The target is a density of 5.769 g/cm³ for InAs (zinc blende). A deviation of up to 0.004 g/cm³ is acceptable. We change the strain along [111] under uniaxial stress and calculate with LDA in Quantum ESPRESSO 7.5. Keep in mind that only a few settings are available. They are -1.5, -0.75, 0, +0.75 and +1.5 %.

Our starting point is +1.5 %. There the calculation gives 5.712 g/cm³. The current value is too low. Here the physics helps, since stretching a crystal usually lowers its density. The next setting is therefore 0 %. It gives 5.756 g/cm³. From the last two runs, a linear estimate gives about -0.44 %. The nearest available setting is -0.75 %. It yields 5.776 g/cm³. The search ends without a match. The target is 5.769 g/cm³. It lies between the results for -0.75 % and 0 %, which are neighbouring settings. Neither result is within the tolerance. -0.75 % comes closest, with 5.776 g/cm³. By linear interpolation, the target would be reached at about -0.49 %.